Matching a wanted formation energy within crystals that contain cadmium

Among 13 crystals that contain cadmium, we look for one with a formation energy of -1.8464 eV/atom, within 0.0800 eV/atom. Each candidate is calculated in turn with PBE in Quantum ESPRESSO 7.5.

Each candidate's mean atomic mass is already available, as listed here.

```
candidate	structure	mean atomic mass (u)
CdRh2Pb3	Fmm2	156.64
ZnCdTeSe	I-4m2	96.09
ZnCd2SnO4	Pmm2	59.11
MgZn3Cd3O7	Cm	47.83
In2CdSe4	I-42m	93.99
Zn3CdS4	P3m1	54.60
ZnCd3Se4	P-43m	89.81
CdPtPb	P-43m	171.56
V2CdP4O14	P-1	26.77
Mg2ZnCdO4	Imm2	36.30
Zn5Cd3O8	Pm	49.51
Ca8ZnCdO10	R-3m	32.92
Ca2Zn2CdO5	R3m	40.33
```

For crystals that contain cadmium, previous calculations show a trend: the mean atomic mass and the formation energy mostly rise together. A higher mean atomic mass therefore suggests a higher formation energy. The calculation for ZnCd3Se4, the first candidate, gives -0.6314 eV/atom. The result is above the target. We turn to V2CdP4O14, whose mean atomic mass is lower at 26.77 u, and obtain -2.1219 eV/atom. A straight line through the last two results puts the target at a mean atomic mass of about 38.42 u. Of the remaining candidates, Ca2Zn2CdO5 comes nearest, with 40.33 u, and it gives -1.8197 eV/atom. That settles the search: this crystal is the one wanted.